Searching among aluminium-doped crystals for a given substitution energy

We look for a substitution energy of −4.7 eV, within 0.2 eV, among 15 aluminium-doped crystals. The candidates are calculated one after the other with PBE, run in VASP 6.6.1.

Earlier calculations give the change in volume per atom of each candidate. The table below lists these values.

```
candidate   crystal structure                      defect  change in volume (%)
YSc2In2N5                R-3m  Al-doped, cell of 30 atoms                 −2.30
CdSiAs2                 I-42d  Al-doped, cell of 32 atoms                 −0.59
Zn2CdO3                  P3m1  Al-doped, cell of 24 atoms                 −3.61
InN                  wurtzite  Al-doped, cell of 36 atoms                 −2.21
MgZn3O4                  P3m1  Al-doped, cell of 32 atoms                 −0.18
Mg3ZnO4                  Cmmm  Al-doped, cell of 32 atoms                  0.98
Si7C                       R3  Al-doped, cell of 32 atoms                  3.37
Si5GeN8                    Pm  Al-doped, cell of 28 atoms                  1.71
Cd3SeS2                  P3m1  Al-doped, cell of 36 atoms                 −0.34
CoNi2RuSi8               P2/m  Al-doped, cell of 24 atoms                  3.81
ScTaPb2O6                Amm2  Al-doped, cell of 30 atoms                 −0.33
Sc4InN5                  I4/m  Al-doped, cell of 30 atoms                 −1.53
InSb                 wurtzite  Al-doped, cell of 36 atoms                 −1.05
Ga2InN3                    R3  Al-doped, cell of 24 atoms                 −3.58
ZnHgTeS                  Pmm2  Al-doped, cell of 32 atoms                  0.99
```

We can make use of earlier results for aluminium-doped crystals. In those, the change in volume per atom and the substitution energy mostly rise together, so a larger change in volume per atom points to a higher substitution energy.

We begin with Al-doped Ga2InN3. Its substitution energy comes out as −3.3 eV. That is too high, so next we pick a crystal with a smaller change in volume per atom: Al-doped Zn2CdO3, at −3.61 %. It gives −4.7 eV. This crystal meets the target of −4.7 eV. The search took two runs.